## The electron affinity of Cd2PI (P3m1) as a function of thickness of a film with (11-20) faces

Problem: determine the thickness of a film with (11-20) faces that gives Cd2PI (P3m1) an electron affinity of 3.940 eV ± 0.030 eV. Method: PBEsol, as run in VASP 6.6.1. For this question, the available settings are 4.3, 6.5, 8.7 and 10.9 Å only.

A first calculation at 10.9 Å gives 4.027 eV.

An extreme setting was used first, and the value it produced is above the target. Because no setting lies further out, the search proceeds inward to 8.7 Å, which gives 3.946 eV.

The target is reached within the tolerance after two runs, and the search ends here.